### Choosing the biaxial strain in the (0001) plane that gives Mg (hcp) a target density

We want the biaxial strain in the (0001) plane that brings the density of Mg (hcp) to 1.823 g/cm³, with a tolerance of 0.007 g/cm³. To find it, we run calculations with PBEsol in the unnamed code at several settings. Only the settings -3, -1.5, 0, +1.5 and +3 % are open to us, so we work with these.

At -1.5 %, the first calculation gives 1.806 g/cm³.

With the result too low, we use a piece of physics: stretching a crystal usually lowers its density. That puts the next setting at -3 %, and the calculation gives 1.843 g/cm³. No setting meets the target. The neighbouring settings -3 % and -1.5 % give results on either side of 1.823 g/cm³, yet both miss the tolerance. Of the two, -1.5 % comes closest with 1.806 g/cm³. Drawing a straight line between them, we would expect the target at about -2.2 %.